Target minimum direct gap within a set of crystals that contain sulfur

Which of 11 crystals that contain sulfur has a minimum direct gap of 1.43 eV, within 0.09 eV? To answer this, candidates are calculated one after another using SCAN in VASP 6.6.1. Prior to these calculations, all structures had been relaxed using PBE. The table below lists the known mean atomic mass of each candidate.

| candidate | structure | mean atomic mass (u) |
|---|---|---|
| Ge2TeS | Pm | 76.2 |
| Mg6Te2SeS3 | P31m | 48.0 |
| CdZnS2 | P3m1 | 60.5 |
| PbSnS2 | R-3m | 97.5 |
| CdPbTeS | R3m | 119.8 |
| NaLi4Ag3S4 | P-43m | 41.9 |
| Hf2S3O | P2_1 | 78.2 |
| Ge4SN4O | Cm | 39.5 |
| HfAu2S3 | Cc | 111.4 |
| Au2SnS3 | Cc | 101.5 |
| TaAu3Se3S | R3m | 130.1 |

For crystals that contain sulfur, previous results indicate that the minimum direct gap is mostly smaller where the mean atomic mass is higher, and the search makes use of this.

The first candidate is Ge4SN4O, whose minimum direct gap comes out at 2.77 eV.

This is too high, so a crystal with a higher mean atomic mass comes next: PbSnS2, whose mean atomic mass is 97.5 u. It gives 0.16 eV.

A straight line through the two most recent results gives an estimated mean atomic mass of 69.3 u for the target. Ge2TeS, whose mean atomic mass of 76.2 u is the nearest available, gives 0.28 eV.

With the value below the target, a candidate with a lower mean atomic mass is needed, and NaLi4Ag3S4 (41.9 u) gives 1.46 eV.

That matches the target of 1.43 eV to within tolerance, so this crystal is the one sought, found after four runs.